**Screening sheets that contain chlorine for a target band gap**

Among 13 sheets that contain chlorine, the search is for one with a band gap of 3.150 eV within 0.200 eV, using r2SCAN+rVV10 calculations in the unnamed code, one candidate at a time. Listed below is the mean nearest-neighbour distance of every candidate, as obtained in earlier calculations.

\begin{tabular}{lrr}
\hline
candidate & form & mean nearest-neighbour distance (Å) \\
\hline
CoCl2 & single layer & 2.43 \\
NiHgCl4 & single layer & 2.45 \\
ZnCl2 & single layer & 2.45 \\
V2Br3Cl3 & single layer & 2.43 \\
NiCl2 & single layer & 2.39 \\
MgCl2 & single layer & 2.50 \\
Ti2BrN2Cl & single layer & 2.17 \\
Cr2InFeCl4O4 & single layer & 2.14 \\
LiBiBr2Cl2 & 2 layers & 2.67 \\
TiAsCl & 2 layers & 2.51 \\
V2Br3Cl2F & single layer & 2.26 \\
MnNiCl4 & single layer & 2.43 \\
Sc2CCl2 & 2 layers & 2.43 \\
\hline
\end{tabular}

Among sheets that contain chlorine, a larger mean nearest-neighbour distance has mostly gone with a larger band gap in earlier results. The choice of candidates follows this trend.

The first candidate is MnNiCl4, with a band gap of 1.599 eV. Too low. Next comes TiAsCl, whose mean nearest-neighbour distance is larger, at 2.51 Å, and its result is 0.800 eV. The result for TiAsCl moved away from the target, against the rule of thumb, so the mean nearest-neighbour distance is not all that counts. The search continues. With the result too low, LiBiBr2Cl2 is chosen for its larger mean nearest-neighbour distance of 2.67 Å. It yields 3.207 eV. Here the search stops, since this crystal meets the target within the tolerance.